Selection of a crystal by Debye temperature from crystals that contain aluminium

The target was a Debye temperature of 173.2 K, within 10.0 K, among 16 crystals that contain aluminium. Each candidate was calculated separately with PET-OMat-S in UPET 0.3.1. The following table gives the mean nearest-neighbour distance of the candidates, as found in earlier calculations.

```json
[
  {"candidate": "ScAl2InN4", "structure": "P-42m", "mean nearest-neighbour distance (Å)": 1.98},
  {"candidate": "AlFeAs2O6", "structure": "R3m", "mean nearest-neighbour distance (Å)": 1.86},
  {"candidate": "AlGaPN", "structure": "Pmc2_1", "mean nearest-neighbour distance (Å)": 2.07},
  {"candidate": "Al2PtIr", "structure": "P4/mmm", "mean nearest-neighbour distance (Å)": 2.64},
  {"candidate": "Al8Sn3C3", "structure": "C2/m", "mean nearest-neighbour distance (Å)": 2.16},
  {"candidate": "AlPtMo6", "structure": "Pm-3", "mean nearest-neighbour distance (Å)": 2.53},
  {"candidate": "AlGa5Bi6", "structure": "Cm", "mean nearest-neighbour distance (Å)": 2.80},
  {"candidate": "Al3GaIn2Sb2As4", "structure": "Cm", "mean nearest-neighbour distance (Å)": 2.55},
  {"candidate": "AlGa5As6", "structure": "P3m1", "mean nearest-neighbour distance (Å)": 2.49},
  {"candidate": "AlCoAg2", "structure": "P3m1", "mean nearest-neighbour distance (Å)": 2.59},
  {"candidate": "Al2In2AsN5", "structure": "R3m", "mean nearest-neighbour distance (Å)": 1.99},
  {"candidate": "Al2GaP2N", "structure": "Imm2", "mean nearest-neighbour distance (Å)": 2.18},
  {"candidate": "AlSb", "structure": "wurtzite", "mean nearest-neighbour distance (Å)": 2.70},
  {"candidate": "TaNbAl2O8", "structure": "Imm2", "mean nearest-neighbour distance (Å)": 1.92},
  {"candidate": "Al2TeSe2", "structure": "P1", "mean nearest-neighbour distance (Å)": 2.44},
  {"candidate": "Ga3AlAs4", "structure": "Pm-3m", "mean nearest-neighbour distance (Å)": 2.68}
]
```

Since earlier results for crystals that contain aluminium had mostly paired a larger mean nearest-neighbour distance with a lower Debye temperature, this relation was used to pick the next candidate. The search started with Ga3AlAs4, for which the result was 267.6 K. The value lay above the target. AlGa5Bi6, with a larger mean nearest-neighbour distance of 2.80 Å, was calculated next and gave 173.4 K. With this result, the crystal that had been sought was found after two runs.